# Tuning the band gap of Si2N2O (Cmc2_1) by thickness of a film with (110) faces

The goal is a band gap of 3.757 eV for Si2N2O (Cmc2_1), within 0.008 eV. We vary the thickness of a film with (110) faces and calculate with LDA in GPAW. Calculations are available only at 4.7, 9.3, 14 and 18.7 Å.

The search begins at 14 Å, with a result of 3.734 eV. The value lies below the target. A second run, at 9.3 Å, gives 3.639 eV and shows the direction.

This step went in the wrong direction. At 18.7 Å, on the other side, the result is 3.753 eV. At 18.7 Å, the result is 3.753 eV. This is within the tolerance. The search needed three runs.

Below, the runs appear in the order in which they were carried out.

```
thickness (Å)	band gap (eV)
14	3.734
9.3	3.639
18.7	3.753
```